Using HSE06@PBE in GPAW 26.7.0, we calculate the band gap of one candidate after another from 12 crystals that contain chlorine until one comes within 0.2 eV of 6.8 eV. The crystal structures had been relaxed beforehand with another method, r2SCAN+D3(BJ).

The mean atomic mass is already known for every candidate and is listed in the table below.

```
candidate    structure  mean atomic mass (u)
SrPbCl4         P4/nmm                    73
Te3Cl2          P2_1/c                    91
AgBiPCl            R3m                    96
Bi2S2ICl        Pmn2_1                   107
Hg2ICl            I4mm                   141
MgCl2        CdI2 type                    32
Hg3Bi2S2Cl8       C2/m                    91
HCl               I4mm                    18
Zn3CdCl8          R-3m                    49
SbSCl             Pnma                    63
BeCl2             Ibam                    27
Bi2BrClO2         P4mm                    94
```

Within crystals that contain chlorine, earlier calculations suggest that a higher mean atomic mass usually comes with a smaller band gap. That tendency guides which candidate is tried next.

The first candidate is BeCl2, whose band gap comes out as 7.9 eV. As the result lies above the target, the next choice is MgCl2, with a higher mean atomic mass of 32 u. It gives 6.9 eV. That matches the target, 6.8 eV, and the search ends here.